This section identifies which of 11 crystals that contain oxygen has a mean nearest-neighbour distance of 2.07 Å, within 0.02 Å. We calculated candidates one by one with PBEsol in Quantum ESPRESSO 7.5. Below, the candidates are listed with their known mean atomic mass.

<table>
<tr><th>candidate</th><th>structure</th><th>mean atomic mass (u)</th></tr>
<tr><td>MgCd3O4</td><td>P-43m</td><td>53.2</td></tr>
<tr><td>Ti3GeO8</td><td>C2</td><td>28.7</td></tr>
<tr><td>BaSrTi2O6</td><td>Pmm2</td><td>41.7</td></tr>
<tr><td>Al4Ga3InO12</td><td>R3</td><td>31.2</td></tr>
<tr><td>V2PbO6</td><td>Pnma</td><td>45.0</td></tr>
<tr><td>MgGeO2</td><td>R-3m</td><td>32.2</td></tr>
<tr><td>BaSnO3</td><td>Imma</td><td>60.8</td></tr>
<tr><td>Mg3ZnCd2O6</td><td>Pm</td><td>38.3</td></tr>
<tr><td>Ba2Cu3AgO4</td><td>C2/m</td><td>63.7</td></tr>
<tr><td>Li2La2Ti3O10</td><td>I4/mmm</td><td>35.0</td></tr>
<tr><td>SiCO4</td><td>P1</td><td>17.3</td></tr>
</table>

Earlier results for crystals that contain oxygen show that those with a higher mean atomic mass mostly have a larger mean nearest-neighbour distance. We used this to guide the choice.

1. We began with SiCO4, which gives 1.44 Å.
2. To raise the result, we chose BaSnO3, whose mean atomic mass is higher (60.8 u). This gives 2.22 Å.
3. A straight line through the last two results points to a mean atomic mass near 52.4 u. The nearest candidate left is MgCd3O4 (53.2 u), and it gives 2.06 Å.

This crystal meets the target of 2.07 Å, and the search ends.